**Tuning the minimum direct gap of KHf2BiO6 (Pmm2) through the pressure**

This part of the report searches for the pressure that gives KHf2BiO6 (Pmm2) a minimum direct gap of 3.410 eV, within 0.020 eV, based on calculations with PBEsol in PySCF 2.15.1. Only the settings 0, 2.5, 5, 7.5 and 10 GPa were available for the runs.

The first run, at 10 GPa, gives 3.679 eV. Run one used an end setting and came out too high. That leaves settings on one side only. Next is 7.5 GPa, which gives 3.593 eV. A straight line through the last two runs reaches the target at about 2.2 GPa, so the next run was made at the nearest available setting, 2.5 GPa, which gives 3.419 eV. This is close enough to the target of 3.410 eV, so the search ended after three runs.